The mean nearest-neighbour distance of Mg2SiO4 (Pnma) is calculated at several values of strain along [100] under uniaxial stress with PBEsol in VASP, until it reaches 1.7569 Å to within 0.0004 Å. Calculations are available only at -4.5, -3, -1.5 and 0 %.

At 0 %, the first calculation gives 1.7627 Å.
At this stage the result is too high. It is known that stretching a crystal usually moves its atoms apart, so the search moved to -3 %, which gave 1.7567 Å.
This lies within the tolerance, so the search ends here.
By interpolation, a value of exactly 1.7569 Å corresponds to about -2.90 %.